At which biaxial strain in the (0001) plane would the volume per atom of ZrTi3N4 (R-3m) come to 10.04 Å³, within 0.02 Å³? We answered this with MACE-MPA-0 runs in MACE. Only the settings -1.6, -0.8, 0, +0.8 and +1.6 % were accessible to the calculations.

The first run, at +0.8 %, gave 10.32 Å³. -0.8 % came next and gave 10.13 Å³. It was chosen because the value had been too high and stretching a crystal usually gives it more volume. A straight line through the last two runs reached the target at about -1.56 %. The nearest available setting was -1.6 %, which gave 10.04 Å³. The value was within the tolerance, which ended the search.

The table below lists all runs described above, in the order in which they were made.

```
strain (%)  volume per atom (Å³)
0.8                        10.32
-0.8                       10.13
-1.6                       10.04
```